**Searching single layers for a given effective electron mass**

We have 12 single layers and want the one whose effective electron mass is 0.328 mₑ, give or take 0.010 mₑ. Using PBEsol in FLEUR MaX-R8.1, we compute the effective electron mass candidate by candidate. For the structures, we relied on a prior relaxation with PBE. Here is the minimum direct gap for each candidate, taken from earlier calculations.

```
candidate  minimum direct gap (eV)
SbI3                          2.33
ZrHfTiS6                      1.07
CdCl2                         3.79
Sb2Te3                        0.91
MgCl2                         5.91
SnSe2                         1.05
ZnCl2                         4.40
BN                            4.62
ScSnSbTe4                     0.60
YSnSbTe4                      0.60
ZrSe2                         1.09
LaSnSbTe4                     0.68
```

Earlier results give a guide for single layers: when the minimum direct gap is larger, the effective electron mass is mostly larger as well.

First up is ZnCl2, with an effective electron mass of 0.426 mₑ.

That is too high, so next we take a crystal with a smaller minimum direct gap: CdCl2, whose minimum direct gap is 3.79 eV. It gives 0.470 mₑ.

For CdCl2, the value went the wrong way despite the rule of thumb. Clearly the minimum direct gap does not decide everything, and the search continues. Since the result is above the target, we pick SbI3, with a smaller minimum direct gap of 2.33 eV. Result: 0.481 mₑ.

This goes against the rule of thumb: SbI3 takes us further from the target. The minimum direct gap is only part of the story, so we keep looking. Since the result is above the target, we pick Sb2Te3, with a smaller minimum direct gap of 0.91 eV. Result: 0.091 mₑ.

The value is too low. Going to a larger minimum direct gap, the next candidate is ZrSe2 at 1.09 eV, giving 0.356 mₑ.

The value is too high. Going to a smaller minimum direct gap, the next candidate is SnSe2 at 1.05 eV, giving 0.324 mₑ.

Close enough to 0.328 mₑ. This crystal is the one we were after.